Which of 15 single layers has an ionisation energy of 5.79 eV, within 0.09 eV? The ionisation energy is calculated with PBE in Quantum ESPRESSO, one candidate at a time. The crystal structures were relaxed beforehand with PBE+D3(BJ), a different method from the one used for these values. Known from earlier calculations, the band gap of each candidate is given in the following table.

| candidate | band gap (eV) |
|---|---|
| MnBi2Te2Se2 | 0.478 |
| Hf3Te2SeS3 | 0.157 |
| MoS2 | 1.785 |
| MgBr2 | 4.855 |
| Bi2Se3 | 0.952 |
| PtS2 | 1.811 |
| WS2 | 1.923 |
| WSe2 | 1.637 |
| HfSeS | 0.782 |
| BiSbTe3 | 0.870 |
| HfNCl | 2.236 |
| PtSe2 | 1.342 |
| HfS2 | 1.276 |
| YCl3 | 4.997 |
| CdI2 | 2.446 |

The choice is guided by earlier results for single layers, where a higher ionisation energy is mostly found together with a larger band gap.

Starting with YCl3, the result is 8.35 eV. Too high. A smaller band gap is needed, so Bi2Se3 (0.952 eV) is next, giving 5.94 eV. Next, a linear estimate from the last two results gives a band gap of about 0.700 eV, so HfSeS (0.782 eV) is calculated. It gives 5.74 eV. That is within the tolerance, so this crystal is the answer, found after three runs.